### Screening crystals that contain niobium by shear modulus

This part looks for a crystal among 11 crystals that contain niobium whose shear modulus is 219.5 GPa, with a tolerance of 5.0 GPa. Candidates are calculated one after the other with PET-MAD-S 1.6, using UPET.

The formation energy of each candidate is already known from earlier calculations and is listed in the table below.

```
candidate  structure  formation energy (eV/atom)
TaNbVC3        P-3m1                      -0.659
TaNb3N4        P-6m2                      -1.321
Hf7Nb2         P-6m2                       0.065
Ta3NbP4           C2                      -1.036
Nb6AlGa        P-4m2                      -0.238
NbAl5         P6_322                      -0.242
Ta3NbC4         Pmmm                      -0.728
NbRu11           R32                      -0.049
TaNb3C4         Cmmm                      -0.706
NbWSi4          C2/m                      -0.382
Ta4NbN5        P-6m2                      -1.353
```

Among crystals that contain niobium, the shear modulus has mostly been found to decrease as the formation energy becomes higher in earlier results, so this helped decide which candidate to try next.

Starting with Ta3NbC4, the shear modulus comes out as 135.5 GPa.

The value is too low. The next choice is therefore Ta4NbN5, which has a lower formation energy of -1.353 eV/atom, and its result is 221.1 GPa.

This result is close enough to the target of 219.5 GPa, so the search ends with this crystal after two runs.